Using r2SCAN+SOC in the unnamed plane-wave code, we calculate the Fermi velocity of 8 crystals of space group R3m one by one until one comes within 0.1 ×10⁵ m/s of 3.5 ×10⁵ m/s.

From previous calculations, we already know the volume per atom of every candidate. They are listed below.

```
candidate  volume per atom (Å³)
BaZn2Ni                  22.481
In2AsN                   21.486
ZrTiCN                   11.208
V2GaC                    11.746
Ta2GaC                   14.117
HfTaCN                   11.412
Nb2GaC                   14.408
ZrNbCN                   11.738
```

In earlier results for crystals of space group R3m, the crystals with a lower Fermi velocity were mostly the ones with a larger volume per atom, so we use the volume per atom to guide the search.

First up is ZrTiCN, with a Fermi velocity of 6.8 ×10⁵ m/s. That is too high, so we pick a crystal with a larger volume per atom next: In2AsN, whose volume per atom is 21.486 Å³. It gives 3.5 ×10⁵ m/s. This crystal meets the target of 3.5 ×10⁵ m/s within the tolerance, and the search ends.